# Searching crystals of the CsCl type for a target elastic constant C12

Among 11 crystals of the CsCl type, we look for an elastic constant C12 of 122.32 GPa within 6.00 GPa. Candidates are run one after another with SevenNet-l3i5 in SevenNet.

Earlier calculations give the volume per atom of each candidate, listed below.

| candidate | volume per atom (Å³) |
|---|---|
| AlRh | 13.58 |
| AlCo | 11.63 |
| NiGe | 12.89 |
| AlIr | 13.73 |
| SrCd | 33.94 |
| MnSi | 11.19 |
| YCu | 21.04 |
| VMn | 11.88 |
| LiPd | 13.53 |
| PtSn | 19.31 |
| TiRu | 14.67 |

For crystals of the CsCl type, earlier results mostly pair a larger volume per atom with a lower elastic constant C12. Candidates are picked with this in mind.

1. A first run on AlRh yields 187.21 GPa.
2. The value lies above the target. Next is PtSn, whose volume per atom of 19.31 Å³ is larger, and it gives 114.21 GPa.
3. Too low. Moving to a smaller volume per atom, we try TiRu (14.67 Å³) and get 184.41 GPa.

A volume per atom between 14.67 Å³ and 19.31 Å³ is what the results so far and the search rule ask for. None of the untried candidates has one, so the search closes without a hit. The nearest value was 114.21 GPa, for PtSn.